Here is how I looked for the biaxial strain in the (0001) plane that brings the volume per atom of Sc3In2N5 (R-3m) to 11.982 Å³, within 0.030 Å³. All runs used PBE in VASP. Only -1.5, -0.75, 0, +0.75 and +1.5 % are available as settings for these runs.

I started at 0 %, which gave 12.134 Å³.

With the current value too high, and given that stretching a crystal usually gives it more volume, the sensible next step was -1.5 %. It produced 11.863 Å³.

A straight line through the last two runs reaches the target at about -0.84 %. The nearest setting available is -0.75 %, which gave 11.998 Å³.

Since that falls inside the tolerance, no further runs were needed. In total it took three runs.